### Searching crystals that contain germanium for a target mean nearest-neighbour distance

This memo tracks a search through 12 crystals that contain germanium for a mean nearest-neighbour distance of 1.8810 Å, within 0.0300 Å. Each candidate is run separately with PBEsol in VASP. Here is the known mean atomic mass for every candidate.

```
candidate,structure,mean atomic mass (u)
Cu2GeSnO6,R3,41.4
Hf2SiGeO8,Pm,48.8
TiTaVGe3,Imm2,82.9
Ti2GeSnO6,P4/mmm,38.3
AlFe6Ge2,P-62m,56.4
TiGeO4,I-4m2,30.7
Ti2SiGeO8,I-4m2,27.0
TiWSi2Ge2,C2,72.2
GeSb2Se4,R-3m,90.3
Si5Ge3SnC3,Cm,42.8
Li4Al4SiGe3,P-43m,31.8
Ta4V6SiGe,P-3m1,94.2
```

The choice is guided by earlier results for crystals that contain germanium, where a higher mean atomic mass usually came with a larger mean nearest-neighbour distance.

1. The first candidate is TiWSi2Ge2, and its mean nearest-neighbour distance comes out at 2.5420 Å.
2. Too high. Next is TiGeO4, whose mean atomic mass is lower at 30.7 u, and it gives 1.9019 Å.

The search is done, since this crystal is the match. Total: two runs.